For SrTi2PbO6 (I-42m), we want the biaxial strain in the (110) plane that gives a band gap of 2.14 eV within 0.01 eV. Calculations with PBEsol+U in SIESTA settle this. Before these calculations, all structures had been relaxed with PBE. We can run the calculations at 0, +0.75, +1.5 and +2.25 %, and at no other settings.

The first run, at 0 %, gives 2.18 eV.

Starting from an extreme setting gave a value that is too high. That leaves settings on one side only, and the next run, with +1.5 %, gives 2.10 eV.

A straight line through the last two runs reaches the target at about +0.75 %. The nearest available setting is +0.75 %, which gives 2.14 eV.

This meets the target of 2.14 eV within the tolerance, so no further runs are needed. In total the search took three runs.